Which of 11 crystals that contain titanium has a density of states near the Fermi level of 0.48 states/eV per atom within 0.01 states/eV per atom? Candidates are calculated one after the other with PBEsol in VASP.

Values of mean nearest-neighbour distance for each candidate, from earlier calculations, are listed below.

| candidate | mean nearest-neighbour distance (Å) |
|---|---|
| YSc2TiO6 (P4/mmm) | 2.138 |
| TiNiSiGe (Pmn2_1) | 2.409 |
| TiPt (P2_1/m) | 2.676 |
| Y2Ti2S3O3 (P-4m2) | 2.205 |
| TiMoC2 (P4/mmm) | 2.143 |
| Ti2TaC3 (Immm) | 2.161 |
| TiTaGe2 (Cmmm) | 2.594 |
| TiAl2Mo (Pmmm) | 2.700 |
| TiTa2Nb2N5 (P-6m2) | 2.196 |
| Hf2TiN3 (Immm) | 2.193 |
| TiTaNb2Rh4 (Amm2) | 2.634 |

Among crystals that contain titanium, a larger mean nearest-neighbour distance has mostly been found together with a higher density of states near the Fermi level in earlier results. This trend is used to select candidates.

For TiNiSiGe, the first candidate, the calculated density of states near the Fermi level is 0.33 states/eV per atom. Since the value is below the target, TiTaNb2Rh4 is chosen next for its larger mean nearest-neighbour distance of 2.634 Å. It yields 0.47 states/eV per atom. This is the required crystal. The search is complete after two runs.